At what share of Sn replaced by Si does SnO2 (rutile) reach a maximum zone-centre vibration frequency of 801 cm⁻¹, to within 9 cm⁻¹? Calculations with PET-OMAD-S in UPET 0.3.1 answer this. We can run calculations at 0, 25, 50, 75 and 100 % and at no other settings.

Starting at 75 %, the result is 908 cm⁻¹.

This is above the target. With only one point, the direction is not yet clear, so we try 100 % next, which gives 911 cm⁻¹.

Wrong direction, then: the next run is on the other side, at 25 %, and gives 796 cm⁻¹.

That is within the tolerance, and the search is complete.

An interpolation between the runs puts exactly 801 cm⁻¹ at roughly 27.2 %.